### Solution: picking one of the crystals that contain boron with a set minimum direct gap

Sought is a crystal among 12 crystals that contain boron whose minimum direct gap lies within 0.20 eV of 4.81 eV. Calculations use LDA in Quantum ESPRESSO 7.5, one candidate after another. All structures come from an earlier relaxation with PBE, a different method.

Already available for every candidate is its mean atomic mass:

| candidate | structure | mean atomic mass (u) |
|---|---|---|
| B6P | R-3m | 13.69 |
| AlBP2 | Pm | 24.93 |
| ScBO3 | R-3c | 20.75 |
| AlB2P3 | Cmc2_1 | 23.59 |
| Al4GaBN6 | P3m1 | 22.71 |
| AlB5N6 | P3m1 | 13.76 |
| Al3BP2N2 | Pm | 22.71 |
| B3P2N | P3m1 | 18.06 |
| Y2Al3BN6 | P3m1 | 29.47 |
| AlInBN3 | P3m1 | 32.44 |
| Al2BN3 | Cmc2_1 | 17.80 |
| Ga2InBN4 | P3m1 | 40.14 |

Since earlier results for crystals that contain boron mostly pair a higher mean atomic mass with a smaller minimum direct gap, this trend directs the search.

Starting with Y2Al3BN6, the result is 2.00 eV. Since the value is too low, the search moves to a lower mean atomic mass. The choice is Al2BN3 (17.80 u), which gives 4.73 eV. This is the crystal that was looked for, so the search ends here.